### Finding a crystal with a chosen maximum gap near the Fermi level among point defects in crystals that contain zinc

Among 12 point defects in crystals that contain zinc, one with a maximum gap near the Fermi level of 2.5 eV (tolerance 0.1 eV) is sought. Each candidate is calculated separately, HSE06 in the unnamed plane-wave code.

Known distances to the site's neighbours of the candidates, from earlier calculations:

| candidate | crystal structure | defect | mean distance to neighbours (Å) |
|---|---|---|---|
| ZnO | zinc blende | Te-doped, cell of 32 atoms | 2.486 |
| ZnSiN2 | Pna2_1 | Sb-doped, cell of 32 atoms | 2.042 |
| ZnCdSi2As4 | I-4 | Hg-doped, cell of 64 atoms | 2.630 |
| ZnGa2S4 | P-42m | Cd-doped, cell of 28 atoms | 2.510 |
| KZn2BBr2O3 | R32 | Cd-doped, cell of 63 atoms | 2.168 |
| Ca3Zn2Cu2P4 | P-3m1 | Sb-doped, cell of 33 atoms | 2.528 |
| Cu2ZnSnSe4 | I-42m | Re-doped, cell of 40 atoms | 2.386 |
| Mg2Zn2Hg3Te7 | Cm | 4.76% Sb | 2.717 |
| ZnCu2GeS4 | Pmn2_1 | Si-doped, cell of 32 atoms | 2.147 |
| ZnIn2SnAs4 | I-42m | Te-doped, cell of 32 atoms | 2.841 |
| Cu2ZnSnS4 | I-42m | Si-doped, cell of 32 atoms | 2.165 |
| Zn4CdTe4Se | Imm2 | Ag-doped, cell of 50 atoms | 2.716 |

Among point defects in crystals that contain zinc, a larger distance to the site's neighbours has mostly gone with a smaller maximum gap near the Fermi level in earlier results. The search uses this to pick candidates.

First candidate: Sb-doped Ca3Zn2Cu2P4, maximum gap near the Fermi level 0.6 eV. Too low. Si-doped ZnCu2GeS4, whose distance to the site's neighbours is 2.147 Å, is smaller in distance to the site's neighbours and gives 2.0 eV. Below target. Next is Sb-doped ZnSiN2, with a smaller distance to the site's neighbours of 2.042 Å: 2.5 eV. The result is close enough to 2.5 eV, and the search ends with this crystal.